At what biaxial strain in the (001) plane does the band gap of GaIn2Se3 (C2/m) reach 0.86 eV, within 0.01 eV? Calculations with PBEsol+D3 in GPAW 26.7.0 are used to answer this. Before these calculations, the structures were relaxed with PBE+D3(BJ). Only the settings -4.5, -3, -1.5 and 0 % may be used for the runs.

A first run at -4.5 % gives 1.00 eV. At the extreme setting used first, the value was too high. This leaves only the settings on one side to be tried. The run at -1.5 % gives 0.86 eV. This falls within the tolerance of the target, so the search ends.